The aim is to find the pressure at which Zn2AsI (P-6m2) has a lattice parameter c of 6.59 Å, to within 0.01 Å. Each trial setting is calculated with PBEsol using VASP. Runs are available at 0, 0.5, 1 and 2 GPa and at no other settings.

Starting at 0 GPa, we get a result of 6.66 Å. The value obtained so far is too high. Since pressure usually shortens the lattice parameters, the next run uses 0.5 GPa, which gives 6.64 Å. A straight line through the last two runs reaches the target at about 1.75 GPa. The nearest available setting is 2 GPa, which gives 6.59 Å. This is within the tolerance, so the search is complete.